For TiSe2 (CdI2 type), I'm looking for the pressure that gives a lattice parameter a of 3.514 Å ± 0.004 Å, using r2SCAN+D3(BJ) in VASP 6.6.1. Calculations were possible at 0, 1.5, 3 and 6 GPa, and at no other settings.

First run at 0 GPa: 3.536 Å.
Pressure usually shortens the lattice parameters. Given that the value is too high, 3 GPa is the sensible next setting, and it gives 3.490 Å.
Drawing a straight line through the last two results puts the target near 1.4 GPa. I ran the nearest setting, 1.5 GPa, and got 3.513 Å.
That is within the tolerance, so the search stops here.